Matching a chosen minimum direct gap within crystals of space group P3m1

This search goes through 10 crystals of space group P3m1 one at a time, calculating the minimum direct gap with LDA in SIESTA 5.4.2, until one reaches 1.14 eV within 0.06 eV. The crystal structures had been relaxed beforehand with PBEsol.

For guidance, the known mean atomic mass of each candidate:

| candidate | mean atomic mass (u) |
|---|---|
| Ga2BP3 | 41 |
| ScAlB2N4 | 19 |
| AlGa2P3 | 43 |
| ZnHgS2 | 83 |
| Zn2CdHgTe4 | 119 |
| Mg2Zn4Te3S3 | 66 |
| TiSi2C3 | 23 |
| GaB2PN2 | 25 |
| YScN2 | 40 |
| AlB3P2N2 | 19 |

The choice is steered by earlier results for crystals of space group P3m1, in which mean atomic mass and minimum direct gap mostly move in opposite directions, a higher mean atomic mass going with a smaller minimum direct gap.

1. The first candidate is Ga2BP3, and its minimum direct gap comes out as 0.93 eV.
2. That is too low, so a crystal with a lower mean atomic mass is next: TiSi2C3, whose mean atomic mass is 23 u. It gives 1.13 eV.

That is the one. Two runs in all.